The search concerns 10 crystals of space group P3_121, and the goal is a band gap of 2.5 eV, within 0.1 eV. With r2SCAN in VASP, the candidates are calculated one at a time.

Earlier calculations give the volume per atom of each candidate, as listed in the following table.

```
candidate  volume per atom (Å³)
S                         27.37
ZrO2                      25.33
AlAsO4                    13.77
GaAsO4                    13.81
InAsO4                    14.90
BNO4                       7.56
AlPO4                     12.93
InSbO4                    16.57
BAsO4                     10.40
SiSe2                     25.71
```

Previous results for crystals of space group P3_121 indicate that a larger volume per atom mostly comes with a smaller band gap. Candidates are chosen with this in mind.

1. The first candidate is AlAsO4, whose band gap comes out at 4.9 eV.
2. Since the value exceeds the target, the search moves to ZrO2, whose volume per atom of 25.33 Å³ is larger. Its result is 5.1 eV.
3. The step to ZrO2 did not bring the value closer to the target, despite the rule of thumb. Evidently the volume per atom is not the only factor, and the search proceeds. Being too high, the value points to a larger volume per atom. Accordingly, S (27.37 Å³) is calculated next, giving 2.5 eV.

That matches the target of 2.5 eV within the tolerance, so this is the crystal that was looked for.